For WMoSe2S2 (single layer), we are looking for the biaxial strain in its plane that gives an electron affinity of 4.00 eV within 0.02 eV. Each run is a PBE calculation in Quantum ESPRESSO. For now, the set of settings we can run is limited to -0.8, 0, +0.8 and +1.6 %.

The first run, at 0 %, gives 3.86 eV. That is too low, and one run doesn't tell us which way to go, so we tried +1.6 % next. It gives 4.11 eV. A linear estimate from the last two runs points to about +0.90 %. The nearest available setting is +0.8 %, and it gives 3.99 eV. That result falls inside the tolerance, which completes the search.